This section determines the biaxial strain in the (11-20) plane at which the minimum optical phonon frequency of Ru (hcp) equals 179.98 cm⁻¹ to within 1.00 cm⁻¹, using MACE-MPA-0 calculations in MACE 0.3.16. The available runs are restricted to -3.6, -2.4, -1.2 and 0 %, and no intermediate settings can be computed.

A first calculation at -3.6 % gives 205.52 cm⁻¹. The search began at an extreme of the available settings. The value obtained there was too high, which leaves only settings on one side. Of these, -2.4 % is taken next and gives 197.57 cm⁻¹. The straight line through the two most recent results meets the target at roughly +0.3 %. At 0 %, the nearest setting that can be used, the calculation gives 180.26 cm⁻¹. With 180.26 cm⁻¹ at 0 %, the target of 179.98 cm⁻¹ is met, after three runs.